**Tuning the band gap of HfGeO4 (Cmmm) by biaxial strain in the (010) plane**

At which biaxial strain in the (010) plane does HfGeO4 (Cmmm) have a band gap of 1.80 eV, to within 0.02 eV? We address this with PBEsol calculations in GPAW. Runs were possible only at the settings -2.4, -1.6, -0.8 and 0 %.

The starting point is -1.6 %. It gives 1.72 eV.

The result is below the target. With only one point, the direction is unknown. A run at -0.8 % gives 1.61 eV.

A straight line through the last two runs reaches the target at about -2.18 %. The nearest available setting is -2.4 %. It gives 1.81 eV.

The tolerance is met, and the search stops after three runs.